At which biaxial strain in the (111) plane does AlFe3 (Fm-3m) have a net spin moment per atom of 1.48 μB, to within 0.01 μB? We address this with PBEsol calculations in FLEUR MaX-R8.1. Runs were possible only at the settings -2, -1, 0, +1 and +2 %.

A first calculation at 0 % returns 1.43 μB.

This is too low. One run does not show which direction to go, so a second run is made at +1 %. It gives 1.45 μB.

Fitting a straight line to the last two runs points to about +2.5 %. We take +2 % as the nearest option. The result is 1.48 μB.

This is close enough to the target value of 1.48 μB. The search therefore ends.